For CoNi2PdSi8 (Cm), which biaxial strain in the (001) plane gives a density of 5.29 g/cm³, within 0.01 g/cm³? We answer this with calculations in VASP 6.6.1, using r2SCAN. Only the settings -1.6, -0.8, 0, +0.8 and +1.6 % are available for calculation.

The search starts at +0.8 %. The result there is 5.18 g/cm³. As things stand the result is too low. We know that stretching a crystal usually lowers its density, and this points towards 0 %. That setting gives 5.21 g/cm³. From the last two runs, a linear estimate places the target near −2.13 %. The run at −1.6 %, the nearest available, yields 5.29 g/cm³. This is within the tolerance of the target, and the search is complete.

Below, the runs just described are listed in the order in which they took place.

```
strain (%)  density (g/cm³)
0.8                    5.18
0                      5.21
−1.6                   5.29
```